**On the strain along [1-100] under uniaxial stress required for a chosen transverse strain in BaTiS3 (P6_3/mmc)**

We determine the strain along [1-100] under uniaxial stress at which the transverse strain of BaTiS3 (P6_3/mmc) reaches 0.26 % to within 0.02 %, using PBE calculations in VASP. Runs are available exclusively at -1, -0.5, +0.5 and +1 %, and no intermediate settings were examined.

A first run is performed at +0.5 % and gives −0.12 %. The present value is too low. Because a crystal that is stretched in one direction usually shrinks across it, the appropriate next setting is −1 %, and this yields 0.25 %. Agreement with 0.26 % is thus achieved within the tolerance, concluding the search after two runs.